## Which biaxial strain in the (0001) plane gives Ge2BiSbSe5 (R3m) the wanted in-plane stress

I looked for the biaxial strain in the (0001) plane at which the in-plane stress of Ge2BiSbSe5 (R3m) comes to 0.775 GPa, within 0.080 GPa, using rev-vdW-DF2 in Quantum ESPRESSO 7.5. Settings other than -1, -0.5, +0.5 and +1 % cannot be run.

Run one, at +0.5 %: 0.432 GPa. The value so far is too low. Since more stretching needs more tensile stress, the next run was +1 %, which gave 0.821 GPa. That is close enough to 0.775 GPa, so no further runs are needed.